This example asks at which biaxial strain in the (001) plane the volume per atom of Pd (fcc) equals 14.92 Å³, to within 0.01 Å³. We answer it by calculations in UPET with PET-MAD-S 1.6. Calculations are available only at the following settings: 0, +0.75, +1.5 and +2.25 %.

The search begins at +2.25 %, where the result is 15.01 Å³. The value so far is too high. Since stretching a crystal usually gives it more volume, the next setting should lie on the side this indicates, so we try +1.5 %. It gives 14.96 Å³.

A linear estimate from the last two runs puts the target at about +0.90 %. The nearest setting we can use is +0.75 %, and it gives 14.92 Å³. This lies close enough to the target, and we stop here.

For reference, the runs described above are collected in the following table, in the order they were carried out.

| strain (%) | volume per atom (Å³) |
|---|---|
| 2.25 | 15.01 |
| 1.5 | 14.96 |
| 0.75 | 14.92 |